## Searching arsenic-doped crystals for a chosen substitution energy

Which of 15 arsenic-doped crystals had a substitution energy of 3.08 eV, within 0.20 eV? The substitution energy was calculated for one candidate at a time with HSE06 in the unnamed plane-wave code.

The table below shows the change in volume per atom for every candidate, taken from earlier calculations.

```
candidate    crystal structure                      defect  change in volume (%)
AlCuO2                P6_3/mmc  As-doped, cell of 32 atoms                   4.2
In                      I4/mmm  As-doped, cell of 32 atoms                  -0.8
AgBC4N4                  P-43m  As-doped, cell of 40 atoms                   3.1
Sr2Ca2BiSbO               I4mm  As-doped, cell of 35 atoms                  -1.5
Y4TaN5                      I4  As-doped, cell of 40 atoms                   3.5
Ga4SnSb2Se               I-42m  As-doped, cell of 40 atoms                  -1.1
BiVO4                   I4_1/a  As-doped, cell of 24 atoms                   3.5
Ga2S3                       Cc  As-doped, cell of 40 atoms                   1.1
ZnAlNO                  Pca2_1  As-doped, cell of 32 atoms                   5.2
Hf2Ni2Si3                 Cmcm  As-doped, cell of 28 atoms                   0.6
ScPd6Sb                 P4/mmm  As-doped, cell of 32 atoms                  -0.8
Pt2Bi2O7                 Fd-3m  As-doped, cell of 44 atoms                   0.0
SrPdP                 P6_3/mmc  As-doped, cell of 24 atoms                   1.0
InN                   wurtzite  As-doped, cell of 48 atoms                  -0.4
In2O3                     R-3c  As-doped, cell of 30 atoms                  -0.1
```

This rule held for arsenic-doped crystals in earlier results: those with a larger change in volume per atom mostly had a higher substitution energy. It shaped the order of the search. The search began with As-doped In2O3, which gave 2.81 eV. That was too low, so the next candidate had a larger change in volume per atom: As-doped Pt2Bi2O7, with 0.0 %. It gave 0.25 eV. The result for As-doped Pt2Bi2O7 moved away from the target, against the rule of thumb, so the change in volume per atom was not all that counted. The search went on. Since the value was below the target, As-doped AgBC4N4 was tried next, with a larger change in volume per atom of 3.1 %. The result was 2.28 eV. Fitting a straight line to the two latest results gave a change in volume per atom of about 4.3 %. The nearest remaining candidate, As-doped AlCuO2 with 4.2 %, yielded 7.73 eV. That was too high, so the next candidate had a smaller change in volume per atom: As-doped Y4TaN5, with 3.5 %. It gave 3.08 eV. This was the crystal in question, since its value lay within the tolerance of the target.